### Finding the biaxial strain in the (001) plane that gives Co3Ni2Si10 (Immm) a desired volume per atom

At which biaxial strain in the (001) plane does the volume per atom of Co3Ni2Si10 (Immm) come to 12.93 Å³, within 0.03 Å³? We settle this by calculations with PBEsol in Quantum ESPRESSO. Calculations are available only at the following settings: -2, -1, 0, +1 and +2 %.

The first run, at 0 %, gives 12.60 Å³.

With the result too low, we can rely on a simple physical fact: stretching a crystal usually gives it more volume. The setting that this suggests next is +2 %, and it gives 12.91 Å³. With that, the target is met within the tolerance, and the search ends.